The lattice parameter a of TaSe2 (P6_3/mmc) as a function of the pressure

Calculations with PBE+D3(BJ) in VASP are used to find a pressure for TaSe2 (P6_3/mmc). At that setting, the lattice parameter a should equal 3.3765 Å within 0.0020 Å. Calculations are available only at the following settings: 0, 1, 2 and 4 GPa.

The search starts at 2 GPa, which gives 3.4000 Å. So far the result is too high. It is known that pressure usually shortens the lattice parameters. The search therefore moves to 4 GPa. The value there is 3.3766 Å. This is within the tolerance. No further run is needed.